This section determines, by EAM calculations in LAMMPS, the share of Mo replaced by Ta that brings the lattice parameter a of Mo (bcc) to 3.2237 Å within 0.0080 Å. Runs can be performed at 0, 25, 50, 75 and 100 %, and at no other setting.

A first calculation at 25 % returns 3.1809 Å.

Since the result lies below the target and one run fixes no direction, a further run is made at 75 %. It yields 3.2573 Å.

The linear estimate based on the last two runs is 53 %. At 50 %, the nearest setting available, the result is 3.2220 Å.

With this result the target of 3.2237 Å is reached within the tolerance, and the search stops.